We want the minimum direct gap of LiBr (rock salt) to come to 6.09 eV, give or take 0.01 eV, by changing the pressure. Each run is a calculation with r2SCAN in VASP. Only the following settings are available for runs: 0, 0.5, 1 and 1.5 GPa.

We begin at 0 GPa and obtain 5.99 eV. An initial calculation at the limit of the range gave a value below the target. Only settings in one direction are therefore left, and 1 GPa follows with 6.16 eV.

The linear estimate from the last two runs is about 0.59 GPa. The nearest setting we can use is 0.5 GPa, and it yields 6.09 eV. The value falls within the tolerance, so no further runs are needed. In all, the search took three runs.